**Finding the biaxial strain in the (010) plane that gives Si2N2O (Cmc2_1) a target mean nearest-neighbour distance**

The goal is a mean nearest-neighbour distance of 1.664 Å, within 0.001 Å, for Si2N2O (Cmc2_1), and the setting we vary is the biaxial strain in the (010) plane. All runs use PET-OMat-S+D3(BJ) in UPET. Only the settings -3, -1.5, 0, +1.5 and +3 % are available for runs, so the search is limited to these.

A first run at 0 % comes out at 1.672 Å.

Our current value is too high. Physics points the way here: stretching a crystal usually moves its atoms apart. Following that, we moved to -1.5 % and obtained 1.664 Å.

This meets the tolerance, and the search is finished.